The pressure is sought at which the lattice parameter a of FeF2 (rutile) comes to 4.4400 Å, to within 0.0100 Å. Runs use r2SCAN with the unnamed code. The answer is limited to the computed settings, which are 0, 5, 10 and 15 GPa.

First run: 0 GPa, giving 4.6528 Å. The current result is too high, and pressure usually shortens the lattice parameters. The search therefore moves to 10 GPa. This gives 4.5028 Å.

By linear estimate from the last two runs, the target lies near 14.2 GPa. The run at 15 GPa, the closest setting available, gives 4.4435 Å. The result lies within the tolerance, and the search stops here.